## Worked example: which of the crystals of space group Pmm2 has the wanted mean nearest-neighbour distance

Exercise: search 8 crystals of space group Pmm2 for a mean nearest-neighbour distance of 2.756 Å. The tolerance is 0.009 Å. We calculate one candidate at a time with PET-OMat-S in UPET. We already have the mean atomic mass for each crystal. It is shown in the table.

```
candidate	mean atomic mass (u)
TaNbIrRu5	121.43
TaNbAsP	94.94
TaNb5N6	60.79
MnNi6Pt	75.27
AlNiCuRh	63.03
Co4Ni2Cu5Pt	72.16
Cd4TeSe3	101.77
ZrTaMo2Si4	72.05
```

For crystals of space group Pmm2, earlier results link the mean atomic mass to the mean nearest-neighbour distance. A higher mean atomic mass mostly comes with a larger mean nearest-neighbour distance. The search follows this trend.

Step 1: calculate TaNb5N6. The result is 2.237 Å. We are below the target. We therefore move to a higher mean atomic mass. The candidate TaNbIrRu5 has 121.43 u and gives 2.754 Å. The tolerance is met. We have found the crystal after two runs.